In this example we ask which of 15 crystals of four elements has a band gap of 2.6 eV, within 0.1 eV. The band gap is calculated for one candidate at a time, using optB88-vdW in CP2K. The geometry of each crystal was fixed in advance by a relaxation with rVV10.

For every candidate the mean atomic mass is already known, as listed in the following table.

| candidate | mean atomic mass (u) |
|---|---|
| GaInAsN (R3m) | 68 |
| Ge2Sn2TeS5 (P2_1) | 67 |
| GaB2SbN2 (Cm) | 40 |
| H4CN2O (P2_12_12) | 8 |
| Si2Te5SeC (P3m1) | 87 |
| Ge7SnSe7S (Pm) | 76 |
| Ge2Sn2Te3S3 (P2_1) | 86 |
| Si3Sn2Pb2C3 (P3m1) | 77 |
| H4CSN2 (P2_12_12) | 10 |
| Nb2Si3Sn2C3 (P3m1) | 54 |
| TeH4CN2 (P2_12_12) | 21 |
| HfTiGe2Te8 (Cm) | 116 |
| H4SeCN2 (P2_12_12) | 15 |
| Pb2Te5SeC (P3m1) | 127 |
| Pt2Si3Sn2C3 (P3m1) | 75 |

For crystals of four elements, earlier results suggest a simple rule: where the mean atomic mass is higher, the band gap is mostly smaller. We let this rule guide the search.

Our starting candidate is Ge2Sn2TeS5, whose band gap is found to be 1.2 eV.

This is too low, so we next choose a crystal with a lower mean atomic mass: TeH4CN2, whose mean atomic mass is 21 u. It gives 1.9 eV.

The result falls short of the target. Following the rule of thumb, we move to a lower mean atomic mass and calculate H4CN2O, whose mean atomic mass is 8 u. The result is 5.2 eV.

A linear estimate from the last two results suggests a mean atomic mass of roughly 18 u. Among those left, H4SeCN2 is the nearest, at 15 u. Its result is 2.6 eV.

This crystal meets the target within the tolerance, which concludes the search.